# Which of the crystals of space group R3m has the wanted maximum zone-centre phonon frequency without LO shift

Search over 10 crystals of space group R3m for a maximum zone-centre phonon frequency without LO shift of 263 cm⁻¹, within 20 cm⁻¹. Method: MACE-MPA-0. Program: MACE. One candidate per run. Known bulk modulus, taken from earlier calculations, per candidate:

| candidate | bulk modulus (GPa) |
|---|---|
| SiSn2Pb | 39 |
| YScIn2N4 | 161 |
| ZrTaSiC | 130 |
| Al2CS | 100 |
| AlInCdO4 | 144 |
| Al5B2As5P2 | 85 |
| Si6Ge3SnC4 | 95 |
| GaInSbN | 55 |
| Cd2AgAuSb2 | 63 |
| HfAlWC | 184 |

Earlier results for crystals of space group R3m show that a higher bulk modulus mostly goes with a higher maximum zone-centre phonon frequency without LO shift. This guides the choice.

Run 1 is GaInSbN. Its maximum zone-centre phonon frequency without LO shift comes out as 465 cm⁻¹.

Too high, so the search moves to a lower bulk modulus. SiSn2Pb has 39 GPa and gives 262 cm⁻¹.

This is the one that was looked for, with the target of 263 cm⁻¹ met.